Which of 15 crystals that contain titanium has a density of 3.562 g/cm³, within 0.300 g/cm³? The density is calculated for one candidate at a time. The calculations use AM05 in VASP.

The mean atomic mass is already available for all candidates. The table gives it.

```
candidate	mean atomic mass (u)
TiSiC2 (R3m)	25.0
TiNb2CN2 (Amm2)	45.6
TiIrGe2 (Pmn2_1)	96.3
TiTaMo2 (P4mm)	105.2
TiAs (rock salt)	61.4
Ti2ZnPd (P4/mmm)	66.9
Ti4AlGeC2 (P-6m2)	39.4
TiSi2 (fluorite)	34.7
Ti2Al (P6_3/mmc)	40.9
TiWMo2Si8 (I-4m2)	54.0
TiNbPC (P4/mmm)	45.9
SrTiO3 (cubic perovskite)	36.7
Hf3TiC4 (Cmmm)	78.9
TiCo6Si2Ge4 (P-6m2)	57.6
TiTaW2 (P4mm)	149.1
```

For crystals that contain titanium, earlier results link two properties. When the mean atomic mass is higher, the density is mostly higher. The search follows this trend.

The search begins with TiWMo2Si8. The density is 6.743 g/cm³. The value is too high. The next crystal, TiSiC2, has a lower mean atomic mass: 25.0 u. It gives 3.580 g/cm³. This is the crystal we were looking for.